We want a crystal with a band gap of 3.06 eV, within 0.04 eV, from a list of 9 crystals that contain sulfur. Method: B3LYP, program: unnamed code, one candidate per run. Before these calculations, all structures had been relaxed with PBE.

Known mean atomic mass values for the candidates:

| candidate | structure | mean atomic mass (u) |
|---|---|---|
| Na2SO4 | Cmcm | 20.29 |
| Sc2B2S5O | C2 | 28.78 |
| BaS2 | C2/c | 67.15 |
| ZnBe3Te2S2 | R3m | 51.47 |
| ScBS2O | Cc | 27.18 |
| ScBS3 | R-3c | 30.39 |
| Zr3HfS8 | P-4m2 | 59.05 |
| MgBe3Te2S2 | R3m | 46.33 |
| Be3CdTe2S2 | R3m | 57.35 |

The choice is guided by earlier results for crystals that contain sulfur, where a higher mean atomic mass mostly came with a smaller band gap.

First candidate: Be3CdTe2S2, with a band gap of 2.62 eV. Below target. Next is ZnBe3Te2S2, with a lower mean atomic mass (51.47 u). Result: 2.97 eV. Going by a linear estimate, the target sits at a mean atomic mass of about 49.96 u. We ran MgBe3Te2S2 (46.33 u), the closest left, and got 3.09 eV. That settles it: this is the crystal we were looking for.